The volume per atom of NbMo2Se3S3 (P3m1) as a function of the biaxial strain in the (0001) plane

Using GPAW with PBE+D3(BJ), runs at several settings were made to find the biaxial strain in the (0001) plane at which the volume per atom of NbMo2Se3S3 (P3m1) is 19.277 Å³, within 0.030 Å³. Only the settings 0, +0.75, +1.5 and +2.25 % were available for the runs.

A first run was made at 0 % and gave 18.633 Å³.

Physics gives a clear hint here: stretching a crystal usually gives it more volume. With the value too low, the next setting to try was +0.75 %, and it produced 18.841 Å³.

A straight line through the last two runs reaches the target at about +2.32 %, so the next run was made at the nearest available setting, +2.25 %, which gives 19.270 Å³.

This meets the target of 19.277 Å³ within the tolerance, which brought the search to an end.